**Finding among crystals of two elements a crystal with a given density**

Which of 11 crystals of two elements has a density of 6.033 g/cm³, within 0.100 g/cm³? The density is calculated for one candidate at a time with RPBE+D4 in the unnamed code. The candidates are listed below together with their mean atomic mass, which does not need to be calculated.

| candidate | structure | mean atomic mass (u) |
|---|---|---|
| MgO2 | Pa-3 | 18.8 |
| SnSb | rock salt | 120.2 |
| MgO | rock salt | 20.2 |
| CdS | wurtzite | 72.2 |
| AlN | rock salt | 20.5 |
| GaP | zinc blende | 50.3 |
| TiAl3 | I4/mmm | 32.2 |
| ZnS | P6_3mc | 48.7 |
| LiF | CsCl type | 13.0 |
| BAs | zinc blende | 42.9 |
| ZnS | zinc blende | 48.7 |

The choice of candidates is guided by earlier results for crystals of two elements: there, a higher mean atomic mass mostly comes with a higher density. The first candidate is ZnS (P6_3mc), with a calculated density of 4.198 g/cm³. Since the value is too low, a candidate with a higher mean atomic mass is chosen next. This is CdS, whose mean atomic mass is 72.2 u, and its result is 4.781 g/cm³. To bring the value up, the next candidate should have a higher mean atomic mass. The choice is SnSb, at 120.2 u, which gives 7.169 g/cm³. At this point the workflow stops. The rule used to choose candidates, together with the results gathered, places the wanted mean atomic mass between 72.2 u and 120.2 u. None of the candidates not yet computed has a value in that interval, so no further run is started. The nearest result was that of SnSb, 7.169 g/cm³.